The aim of this search is an energy above the bulk of 0.24 J/m² within 0.01 J/m² among 11 sheets that contain bromine. The energy above the bulk of each candidate was calculated individually with rVV10 in the unnamed plane-wave code. The mean nearest-neighbour distance of each candidate is known from earlier calculations and is listed below.

\begin{tabular}{lrr}
\hline
candidate & form & mean nearest-neighbour distance (Å) \\
\hline
CrSBr & single layer & 2.4510 \\
CdFeBr4 & 2 layers & 2.6915 \\
NbBr2O & 2 layers & 2.2576 \\
FeBr2 & 2 layers & 2.6391 \\
GePbI2Br2 & 2 layers & 2.9873 \\
NiBr2 & single layer & 2.5715 \\
MnFePBr & 4 layers & 2.3427 \\
CrCuBr4 & single layer & 2.5637 \\
GeSnI2Br2 & 3 layers & 2.9746 \\
PbBr2 & 2 layers & 3.0821 \\
BiBrO & 2 layers & 2.6517 \\
\hline
\end{tabular}

To choose among the candidates, I relied on earlier results for sheets that contain bromine: in these, the energy above the bulk is mostly lower where the mean nearest-neighbour distance is larger. For the first candidate, NbBr2O, the calculation gives 0.31 J/m². The value is above the target. Moving to a larger mean nearest-neighbour distance, I calculated CrCuBr4, whose mean nearest-neighbour distance is 2.5637 Å, and found 0.30 J/m². To bring the result down, I turned to BiBrO, which has a larger mean nearest-neighbour distance of 2.6517 Å. Its result is 0.38 J/m². This does not follow the rule of thumb: BiBrO lies further from the target. The mean nearest-neighbour distance alone therefore does not decide the result, and I continued. Since the result exceeds the target, the next candidate has a larger mean nearest-neighbour distance. I took PbBr2 (3.0821 Å) and obtained 0.24 J/m². With this result, the crystal meets the target value 0.24 J/m², and no further candidates were needed.